Finding the share of S replaced by Se that gives CdS (zinc blende) the wanted mean nearest-neighbour distance

We looked for the share of S replaced by Se at which the mean nearest-neighbour distance of CdS (zinc blende) comes to 2.6685 Å, give or take 0.0100 Å. All runs were done with revPBE in GPAW 26.7.0. Keep in mind that results exist only at 0, 25, 50, 75 and 100 %.

We start at 25 %, which gives 2.6060 Å. Too low so far. To see which way the value moves, we add a run at 0 %, which gives 2.5861 Å. Wrong direction. A run on the other side, at 50 %, comes out at 2.6250 Å. The last step went the right way but not far enough, so the next run goes further, to 75 %. It gives 2.6432 Å. Still short of the target, though moving the right way. Going on to 100 % gives 2.7045 Å. Neither 75 % nor 100 % gives a result within the tolerance, although the target of 2.6685 Å lies between them and no setting sits in between. The best available is 75 %, which gives 2.6432 Å. Drawing a straight line between the two results, the target would be reached at roughly 85 %.